### Selection by change in volume per atom from palladium-doped crystals that contain oxygen

Which of 10 palladium-doped crystals that contain oxygen has a change in volume per atom of -3.804 %, within 0.200 %? Change in volume per atom is calculated for one candidate at a time with PBE in VASP. The distance to the site's neighbours of each candidate is known from earlier calculations:

| candidate | crystal structure | defect | mean distance to neighbours (Å) |
|---|---|---|---|
| SiGeO4 | Cmmm | Pd-doped, cell of 24 atoms | 1.974 |
| ZrO2 | Pnma | Pd-doped, cell of 24 atoms | 1.982 |
| SnO2 | I4_1/amd | Pd-doped, cell of 30 atoms | 2.037 |
| HfO2 | I4_1/amd | Pd-doped, cell of 30 atoms | 2.041 |
| Li2HfWO6 | R3 | Pd-doped, cell of 40 atoms | 2.233 |
| HfTiO4 | Pmma | Pd-doped, cell of 24 atoms | 2.026 |
| Zr3HfO8 | Immm | Pd-doped, cell of 24 atoms | 2.059 |
| TiO2 | Pnma | Pd-doped, cell of 24 atoms | 1.965 |
| Li2TaNbO6 | R3 | Pd-doped, cell of 40 atoms | 2.348 |
| Ba2CaIrO6 | Fm-3m | Pd-doped, cell of 40 atoms | 2.007 |

For palladium-doped crystals that contain oxygen, earlier results indicate that the change in volume per atom is mostly larger where the distance to the site's neighbours is larger. Candidates are selected accordingly. First calculated: Pd-doped HfO2, with a change in volume per atom of -1.129 %. Above target. A candidate with a smaller distance to the site's neighbours is taken: Pd-doped TiO2, distance to the site's neighbours = 1.965 Å, giving -4.447 %. Linear estimate from the last two results: distance to the site's neighbours ≈ 1.980 Å. Nearest remaining candidate: Pd-doped ZrO2 (1.982 Å), result -3.883 %. This is the crystal being searched for, and the search ends.